## Finding a crystal with a given shear modulus among crystals that contain titanium

We now ask which of 13 crystals that contain titanium has a shear modulus of 143.58 GPa, within 4.00 GPa, calculating the shear modulus for one candidate at a time with PET-OMat-S in UPET 0.3.1.

Each candidate's formation energy is already available from earlier calculations, and the table below sets these values out.

```
candidate    structure  formation energy (eV/atom)
Ti2AlMo         P4/mmm                       -0.34
TiMoC           I4_1md                       -0.42
Ti2TaRu4W       P4/mmm                       -0.35
ZrTi2VN4          P2/m                       -1.55
TiAl2Pd3         P-3m1                       -0.77
Ti2TaNbAl12       Pmmm                       -0.38
TiCrB            P-62m                       -0.45
Ti2TaNbSi8        C222                       -0.54
TiTaW2Si4         Pmm2                       -0.22
Hf3Ti2N5          Immm                       -1.78
Ti3Ge            Pm-3n                       -0.41
HfTiVN3          P-3m1                       -1.51
Ti2CrSiC4         P3m1                        0.00
```

Among crystals that contain titanium, a higher formation energy has mostly gone together with a lower shear modulus in earlier results. We use this trend to decide which candidate to try next. Beginning with TiCrB, we find a shear modulus of 120.13 GPa. As the last result is too low, we pick TiAl2Pd3, whose formation energy of -0.77 eV/atom is lower, and find 33.12 GPa. The rule of thumb fails for TiAl2Pd3, whose result lies further from the target, and this reminds us that the formation energy is not the only influence. We carry on with the search. To raise the result, a candidate with a lower formation energy is selected: Hf3Ti2N5 (-1.78 eV/atom), giving 142.74 GPa. That falls within the tolerance, so the search ends here with this crystal after three runs.